Using GPAW with PBEsol+D3, I went through 9 crystals of space group I-42d one at a time to find one with a lattice parameter c of 11.834 Å, within 0.050 Å.

Here is the known mean atomic mass for every candidate:

| candidate | mean atomic mass (u) |
|---|---|
| MgCdTe2 | 98 |
| CdSnP2 | 73 |
| CdGeP2 | 62 |
| CdSiP2 | 51 |
| CdSiAs2 | 73 |
| ZnSnAs2 | 83 |
| MgCdSe2 | 74 |
| CdPbP2 | 95 |
| ZnGeAs2 | 72 |

Among crystals of space group I-42d, a higher mean atomic mass has mostly gone with a larger lattice parameter c in earlier results, so the search uses that as a guide. ZnSnAs2 goes first and comes out at 11.640 Å. Too low. Going to a higher mean atomic mass, I picked CdPbP2 (95 u), which gives 11.807 Å. That matches the target of 11.834 Å, and the search is done after two runs.